Out of 13 crystals that contain hafnium, which one comes to a formation energy of -2.82 eV/atom, within 0.10 eV/atom? We check the candidates one after another with vdW-DF in SIESTA. Here is the known mean atomic mass for each candidate:

```
candidate   structure  mean atomic mass (u)
HfSn3O8         P-42m                  55.2
SrHfO3         I4/mcm                  62.8
Hf2CN4          P-3m1                  60.7
Zr3HfO8         P-4m2                  48.3
ZrHfN2         P4/mmm                  74.4
Sr2HfRuO6        I4/m                  55.1
HfS2           Pca2_1                  80.9
Zr2HfTiO8        Amm2                  44.7
Zr2HfTiSe8       Amm2                  86.7
Hf4C3O           Cmmm                  95.7
HfWO5              Cc                  63.2
ScHf5           P-62m                 156.2
Hf4TiN5        I4/mmm                  83.2
```

Earlier results for crystals that contain hafnium offer a useful guide: those with a higher mean atomic mass mostly have a higher formation energy as well.

The search begins with Hf4C3O, giving -1.55 eV/atom. The result is above the target, so we turn to a crystal with a lower mean atomic mass, namely Hf2CN4 (60.7 u), which gives -1.35 eV/atom. So Hf2CN4 went the wrong way. The rule of thumb does not always hold, and the mean atomic mass is only part of the picture. Since the result exceeds the target, the next candidate is Zr2HfTiO8, with a lower mean atomic mass of 44.7 u. Its result is -3.52 eV/atom. Drawing a straight line through the last two points suggests a mean atomic mass of roughly 49.9 u. The nearest remaining candidate is Zr3HfO8 (48.3 u), which gives -3.66 eV/atom. Zr3HfO8 breaks the rule of thumb. Its result lies further from the target, which shows that the mean atomic mass alone does not decide the outcome. Since the value falls short, we look for a higher mean atomic mass and choose HfSn3O8, with 55.2 u. Its result is -2.00 eV/atom. The last two results, joined by a straight line, reach the target at a mean atomic mass of about 51.8 u. Among the remaining crystals, Sr2HfRuO6 is nearest with 55.1 u, giving -2.88 eV/atom. So this is the crystal we set out to find, and it took six runs to get there.